This section finds the share of Sb replaced by As at which the Poisson's ratio of ScSb (rock salt) comes to 0.2639, within 0.0020, using calculations with PBEsol in VASP. Calculations are available only at 0, 25, 50, 75 and 100 %.

The search begins at 25 %, which gives 0.2737. As the value exceeds the target and the direction is not yet known, the next run is at 75 %. It gives 0.2554. A straight line through the last two runs reaches the target at about 52 %. The nearest available setting is 50 %, which gives 0.2626. This meets the target of 0.2639 within the tolerance, which ends the search.